The question is at which strain along [100] under uniaxial stress the volume per atom of CdAg5Sn2 (Pmm2) comes to 19.399 Å³, within 0.008 Å³. The runs use PET-MAD-S 1.6 in UPET. The available settings are -1, 0, +1 and +2 %. No other setting can be run.

First run at +2 %. Result: 19.499 Å³.

The value is too high. We know that stretching a crystal usually gives it more volume. So we move to 0 %. The result is 19.425 Å³.

From the last two runs, a straight line puts the target at about -0.7 %. At -1 %, the closest setting, the run gives 19.383 Å³.

No setting meets the tolerance. The neighbouring settings -1 % and 0 % give results on either side of 19.399 Å³. Neither is close enough. The closest is -1 %, with 19.383 Å³. A straight line between the two results reaches 19.399 Å³ at about -0.6 %.